## Locating a crystal of required elastic constant C44 among crystals with the Heusler structure

The task is to find, among 14 crystals with the Heusler structure, one with an elastic constant C44 of 87.73 GPa ± 4.00 GPa. The candidates are calculated one after another with PET-OMat-S in UPET. The table below gives the mean nearest-neighbour distance of every candidate, taken from earlier calculations.

| candidate | mean nearest-neighbour distance (Å) |
|---|---|
| Al2CoAu | 2.63 |
| Zr2HfAl | 3.01 |
| MnGaNi2 | 2.51 |
| Ni2CuMo | 2.52 |
| MnAu2Sn | 2.91 |
| AgAuPd2 | 2.78 |
| Ti2CrPt | 2.68 |
| Li2CdPb | 2.97 |
| Ca2HgSb | 3.32 |
| TaNbMo2 | 2.80 |
| Li2LaPb | 3.09 |
| MnNi2Sn | 2.62 |
| TiAl2Pt | 2.70 |
| Cr2GaCo | 2.54 |

For crystals with the Heusler structure, earlier results suggest that a larger mean nearest-neighbour distance usually comes with a lower elastic constant C44, so the choice follows that trend. The search begins with Al2CoAu, and the result is 62.27 GPa. The result is below the target. The next candidate should have a smaller mean nearest-neighbour distance, and MnGaNi2 (mean nearest-neighbour distance 2.51 Å) gives 114.31 GPa. From a linear estimate, the target corresponds to a mean nearest-neighbour distance of roughly 2.57 Å. We therefore calculate Cr2GaCo, whose mean nearest-neighbour distance of 2.54 Å is nearest to this, and obtain 114.55 GPa. The result for Cr2GaCo moved away from the target, contrary to the rule of thumb. The mean nearest-neighbour distance is therefore not all that determines the result. The search continues. Since the value exceeds the target, we turn to a crystal with a larger mean nearest-neighbour distance, MnNi2Sn (2.62 Å). Its result is 84.93 GPa. With a result this close to 87.73 GPa, this crystal is the one looked for, and the search is complete.